# Finding a wanted bulk modulus within crystals of space group Pm-3m

The target was a bulk modulus of 153.59 GPa, within 4.00 GPa, among 13 crystals of space group Pm-3m. Calculations used optB88-vdW in SIESTA 5.4.2, one candidate at a time.

Each candidate's volume per atom, as obtained in earlier calculations, is given in the following table.

| candidate | volume per atom (Å³) |
|---|---|
| Zn3CdO4 | 10.98 |
| Sr3SnO | 27.22 |
| Ca3SnO | 22.33 |
| S | 17.94 |
| Te | 33.60 |
| SnPb3O | 26.96 |
| Mg3ZnO4 | 9.76 |
| Zn4Se3S | 18.99 |
| Y4PN3 | 16.92 |
| Y4PTe3 | 27.76 |
| Sn4Se3S | 28.00 |
| ZnCd3O4 | 12.58 |
| Mg4Se3S | 20.37 |

The search drew on earlier results for crystals of space group Pm-3m, in which a larger volume per atom mostly coincided with a lower bulk modulus.

For Zn3CdO4, the first candidate, the result was 168.51 GPa. Too high. A larger volume per atom was sought, and ZnCd3O4, at 12.58 Å³, gave 155.02 GPa. This crystal met the target, so the search stopped here.